# Si2Ge3Sn3 (P3m1): adjusting biaxial strain in the (11-20) plane to reach a required mean nearest-neighbour distance

At which biaxial strain in the (11-20) plane does the mean nearest-neighbour distance of Si2Ge3Sn3 (P3m1) reach 2.546 Å, within 0.001 Å? This is answered by calculations with GFN1-xTB in tblite 0.8.0. For this question, the available settings are -1, -0.5, 0, +0.5 and +1 % only.

The first run, at 0 %, gives 2.544 Å. Result so far: too low. Physical basis for the next step: stretching a crystal usually moves its atoms apart. Next setting: +1 %, giving 2.550 Å. From a linear estimate based on the last two runs, the target should be reached at roughly +0.33 %. The nearest available setting is +0.5 %, so the next run is made there. It gives 2.547 Å. This is within the tolerance, so the search ends.